In this part I wanted to find out at which biaxial strain in the (010) plane the strain normal to the plane of Si3GeSn4 (Pmm2) reaches -1.333 %, within 0.100 %. To answer this I ran calculations with PBE in VASP 6.6.1. My calculations are limited to the settings -2.4, -1.2, +1.2 and +2.4 %.

I began with a run at -2.4 %, which gave 1.614 %. Because a crystal that is stretched in a plane usually gets thinner across it, and my value was too high, I tried -1.2 % next and obtained 0.737 %.

A straight line through the last two runs reaches the target at about +1.6 %. The nearest setting I could use was +1.2 %, and it gave -0.620 %. The straight line through the two most recent points meets the target at about +2.5 %, so I chose +2.4 % as the nearest possible setting. This gave -1.364 %. Since this lies within the tolerance, I took it as the final result and stopped.